This search runs through 11 crystals that contain aluminium, one GLLB-SC calculation in GPAW at a time, until a minimum direct gap of 3.6 eV, within 0.2 eV, turns up. A prior relaxation with PBE fixes the crystal structures used here. We already know the mean atomic mass for all candidates. Here are the values.

| candidate | mean atomic mass (u) |
|---|---|
| Al7InN8 (Pm) | 26 |
| YAl2GaN4 (P3m1) | 34 |
| ScAl4BN6 (P3m1) | 21 |
| TiAl2PbO6 (I-42m) | 41 |
| MgAlGaO4 (Imma) | 26 |
| Al2S3 (C2/m) | 30 |
| GaAl3N4 (P3m1) | 26 |
| Al2InN3 (P3m1) | 35 |
| AlHO2 (Pmn2_1) | 15 |
| ScAl2N3 (Cmc2_1) | 23 |
| Ga3AlN4 (P3m1) | 37 |

The search draws on a trend in earlier results for crystals that contain aluminium. Those with a higher mean atomic mass mostly show a smaller minimum direct gap.

1. The first candidate is MgAlGaO4, and its minimum direct gap comes out at 6.6 eV.
2. That is too high, so we pick a crystal with a higher mean atomic mass: Ga3AlN4, with 37 u. It gives 3.5 eV.

That matches the target of 3.6 eV, and the search ends after two runs.